The question is this. At which share of Ru replaced by Os does the formation energy of Ru4GeSn3 (R3) reach 0.142 eV/atom, within 0.020 eV/atom? We answer it with calculations using PBEsol in Quantum ESPRESSO 7.5. The choice is restricted. Runs are possible at 0, 25, 50, 75 and 100 %, and not at values in between.

At 0 %, the starting point, the value comes out as -0.097 eV/atom.
The opening run, at one extreme of the settings, fell short of the target. Because of this, only settings on one side are left. We try 50 % next and obtain 0.130 eV/atom.
This is within the tolerance of the target, so the search ends after two runs.